Which of 13 crystals of space group P3m1 had a maximum zone-centre phonon frequency without LO shift of 672.0 cm⁻¹, within 20.0 cm⁻¹? To find out, we calculated the maximum zone-centre phonon frequency without LO shift of one candidate at a time, using PET-OMAD-S in UPET 0.3.1. For each candidate, the bulk modulus was available from earlier calculations, and we gathered these values into the table below.

| candidate | bulk modulus (GPa) |
|---|---|
| Mg3Pb3SeS5 | 61.5 |
| AlGa2Sb2P | 56.1 |
| HfTaWN3 | 333.9 |
| In6AsPN4 | 92.6 |
| ZrSi3Ge3C | 92.9 |
| HfTiWN3 | 288.8 |
| NbSi4C5 | 205.4 |
| TaNbC2 | 288.3 |
| TaNb3Si2C6 | 201.9 |
| Al3SbP2 | 68.9 |
| HfWC | 222.2 |
| In2B2Sb3P | 65.2 |
| Bi8Se3S | 45.9 |

Among crystals of space group P3m1, a higher bulk modulus had mostly gone together with a higher maximum zone-centre phonon frequency without LO shift in earlier results. This pattern helped us decide which candidate to try.

1. The first candidate was Mg3Pb3SeS5, and its maximum zone-centre phonon frequency without LO shift came out as 319.7 cm⁻¹.
2. Since the value was too low, the next candidate needed a higher bulk modulus. We took HfWC (222.2 GPa), which gave 636.4 cm⁻¹.
3. Too low. We moved to a crystal with a higher bulk modulus and chose TaNbC2, at 288.3 GPa. Its result was 685.7 cm⁻¹.

Since this matched the target of 672.0 cm⁻¹ closely enough, we had found the crystal we wanted.